## Matching a required ionisation energy within a set of films with (100) faces

This search targets an ionisation energy of 9.874 eV (within 0.200 eV) among 16 films with (100) faces. I calculate candidates one by one with HSE06@PBE in GPAW 26.7.0. For the crystal structures, I relied on a prior relaxation performed with PBE. Earlier calculations give the band gap for each candidate, as summarised below.

```
candidate       crystal structure                    film  band gap (eV)
SiO2(100)                  rutile                  10.6 Å          6.545
ZrSiO4(100)                 I-4m2                   5.6 Å          4.994
KMgAs(100)                 P4/nmm                   4.6 Å          1.602
HfO2(100)                P4_2/nmc                  14.4 Å          5.557
BiSbSe3(100)                 Pnma                   5.8 Å          1.454
MgSiN2(100)                Pna2_1                   5.3 Å          3.486
MgSiO3(100)                  C2/m                  10.4 Å          4.853
Al2GaAsN2(100)               P2_1                   5.2 Å          2.273
SnO2(100)                  rutile                  14.5 Å          2.710
LiAg3Cl4(100)                C2/m                  12.8 Å          3.081
HfGeO4(100)                  Cmmm                  13.2 Å          2.703
MgF2(100)                  rutile                  11.7 Å          8.606
Si2CN4(100)                  Aea2                  11.1 Å          5.128
Ga2InN3(100)               Cmc2_1                   5.0 Å          2.098
GaInAsP(100)               Pmn2_1                   6.2 Å          1.149
Mg2ClF3(100)                    –  9 Å, Cl at the surface          4.677
```

For films with (100) faces, earlier results indicate that the ionisation energy is mostly higher where the band gap is larger. This guides my choice.

SnO2(100) is calculated first and gives 9.387 eV.

Too low. A crystal with a larger band gap comes next, namely LiAg3Cl4(100) at 3.081 eV, which gives 7.158 eV.

Against expectation, LiAg3Cl4(100) moves the result away from the target. The band gap clearly does not tell the whole story. With the result below the target, I move to SiO2(100), whose band gap of 6.545 eV is larger. The calculation gives 9.985 eV.

I therefore take this crystal as the one I was looking for, since its result meets the target within the tolerance. In total I made three runs.